Using HSE06@PBE in GPAW 26.7.0, we calculate the minimum direct gap of 15 crystals that contain oxygen one at a time until one comes to 6.604 eV, within 0.100 eV. Structural relaxation was carried out earlier with r2SCAN and not repeated for these calculations.

The mean atomic mass is already known for every candidate and is listed below.

| candidate | structure | mean atomic mass (u) |
|---|---|---|
| AgNbO3 | P4/mbm | 50 |
| Lu2TaNbO8 | Immm | 63 |
| ZrO2 | Pbcn | 41 |
| SrSn2PbO6 | P4/mmm | 63 |
| Ba4Nb2O9 | P-3m1 | 59 |
| Si3GeO8 | P3m1 | 24 |
| Si2GeSnO8 | C2 | 31 |
| SrCa2P2O8 | R-3m | 28 |
| BaGe2O5 | P-1 | 45 |
| K2CaC2O6 | R-3m | 22 |
| Sr2HfSnO6 | C2/m | 57 |
| NaMgBO3 | C2/c | 18 |
| Ta2O5 | Cm | 63 |
| TaPb2BiO6 | Amm2 | 90 |
| HfAlGaMoO8 | Cm | 42 |

The choice is guided by what earlier results show for crystals that contain oxygen, namely that a higher mean atomic mass mostly comes with a smaller minimum direct gap.

1. For the first candidate, AgNbO3, the calculation gives 2.998 eV.
2. To bring the value up, we pick K2CaC2O6, whose mean atomic mass of 22 u is lower. This yields 6.540 eV.

This result is within the tolerance of the target value, so the search stops, having needed two runs.